Target: a mean nearest-neighbour distance of 1.9285 Å for TiB2 (P6/mmm), within 0.0020 Å, set by share of Ti replaced by V. Runs use PET-OMAD-S in UPET 0.3.1. The accessible settings are limited to 0, 33.3, 66.7 and 100 %.

A first run at 0 % yields 1.9485 Å. With the first run at an extreme setting giving too high a value, the search can continue on one side only. It continues with 66.7 %, which gives 1.9147 Å. The last two runs, joined by a straight line, reach the target at about 39 %. The run at 33.3 %, the nearest setting, yields 1.9296 Å. The target 1.9285 Å is met within the tolerance, which ends the search after three runs.